At what biaxial strain in the (001) plane does Hf3PbO8 (Immm) have a band gap of 1.54 eV, within 0.03 eV? Calculations with PBEsol in the unnamed code answer this. The data cover the settings -3, -2, -1 and 0 % and no others.

The first run, at 0 %, gives 1.37 eV. Too low a value at the very first setting, which lies at one end of the range, leaves settings on one side only. Of these, -2 % is tried next and gives 1.71 eV. The last two runs, joined by a straight line, point to roughly -1.0 %. -1 % is the closest setting available and yields 1.54 eV. That result meets the target of 1.54 eV within the tolerance, so no further runs are needed.